Calculations with UPET at the PET-OMat-S level were carried out candidate by candidate to find which of 12 crystals of space group C2 has a shear modulus of 98 GPa within 3 GPa.

Earlier calculations provide the volume per atom for every candidate, as summarized below.

\begin{tabular}{lr}
\hline
candidate & volume per atom (Å³) \\
\hline
Zr7HfSi8 & 17.64 \\
TiTaSi2Ge2 & 15.38 \\
LuSbAs & 24.08 \\
W2MoSi4Ge2 & 14.19 \\
AlIn3Ag4Te8 & 34.14 \\
Li8V2SbAsO12 & 9.38 \\
CoCu2SnS4 & 19.76 \\
MnCrP8 & 14.58 \\
ZrHfTi2Si6Ge2 & 15.85 \\
ZrTiSi3Ge & 16.00 \\
HfSiGe2O8 & 17.93 \\
Al2Cu2Te3S & 25.34 \\
\hline
\end{tabular}

Among crystals of space group C2, a larger volume per atom has mostly gone with a lower shear modulus in earlier results, and the choice of candidates is guided by this.

1. The first candidate is CoCu2SnS4, with a calculated shear modulus of 30 GPa.
2. As the result is too low, W2MoSi4Ge2 was taken next because of its smaller volume per atom, 14.19 Å³, and it gives 114 GPa.
3. On a linear estimate, the target should be met at a volume per atom near 15.25 Å³. TiTaSi2Ge2, with a volume per atom of 15.38 Å³, is the nearest of the remaining crystals and gives 100 GPa.

Since this lies within the tolerance, this crystal is the one that was looked for, and three runs were needed in all.